## Choosing the biaxial strain in the (001) plane for a target density in Ga2AsP (Pmn2_1)

We want to know at what biaxial strain in the (001) plane the density of Ga2AsP (Pmn2_1) comes to 4.632 g/cm³, give or take 0.010 g/cm³. To find out, we run PBE+D3(BJ) in GPAW. You can pick from -1, 0, +1 and +2 %, and no other settings are possible for the runs.

We start at 0 % and get 4.660 g/cm³.

It helps to remember that stretching a crystal usually lowers its density. Our value is too high, so +2 % is the next setting on the right side, and it gives 4.567 g/cm³.

A straight line through the last two runs reaches the target at about +0.6 %. The nearest setting available is +1 %, which gives 4.612 g/cm³.

No available setting hits the target. The settings 0 % and +1 % are neighbours, and 4.632 g/cm³ falls between their results without either coming close enough. The best we have is +1 %, which gives 4.612 g/cm³. Interpolating linearly between them, the target would be reached at about +0.6 %.

Below is the full list of runs, kept in the order in which they were made.

\begin{tabular}{lr}
\hline
strain (\%) & density (g/cm³) \\
\hline
0 & 4.660 \\
2 & 4.567 \\
1 & 4.612 \\
\hline
\end{tabular}